A target transverse speed of sound among crystals of 5 elements

The question is which of 13 crystals of 5 elements reaches a transverse speed of sound of 3.18 km/s, to within 0.08 km/s. Each candidate is calculated in turn using PET-OMat-S in UPET. The mean atomic mass is already known for each candidate and is listed in the table below.

| candidate | mean atomic mass (u) |
|---|---|
| Si3Ge2Sn2PbC4 (P1) | 60.2 |
| Al2Ga2SbAs2P (P2) | 62.0 |
| Al2Ga2SbAsP2 (P-4) | 56.5 |
| Ti2V2Si4As3P (I4mm) | 47.1 |
| AlGaInTe2S2 (Pm) | 75.8 |
| Li2AlGaTeSe3 (P1) | 59.4 |
| CuAg2HgAs2S6 (P1) | 68.5 |
| Ti2TaNi2PdGe3 (Amm2) | 79.8 |
| Li8V2SbAsO12 (C2) | 22.8 |
| Hf2TaNbCN3 (P4mm) | 85.6 |
| In6Ni2CuAg3Au3 (R3) | 119.0 |
| Y4Sc2InBN8 (Pm) | 42.7 |
| Al5CoNiPt2Ru (Amm2) | 74.4 |

Earlier results for crystals of 5 elements show that those with a higher mean atomic mass mostly have a lower transverse speed of sound. This was used to guide the choice of the next candidate.

The first candidate is Al5CoNiPt2Ru, and its transverse speed of sound comes out as 2.66 km/s.

The result is below the target, so we choose a crystal with a lower mean atomic mass, namely Si3Ge2Sn2PbC4 (60.2 u). It gives 2.54 km/s.

Si3Ge2Sn2PbC4 moves the result away from the target instead of closer, so other factors besides the mean atomic mass matter. The search goes on. Since the value is too low, the next candidate is Y4Sc2InBN8, with a lower mean atomic mass of 42.7 u. Its result is 3.24 km/s.

This crystal meets the target within the tolerance, which ended the search after three runs.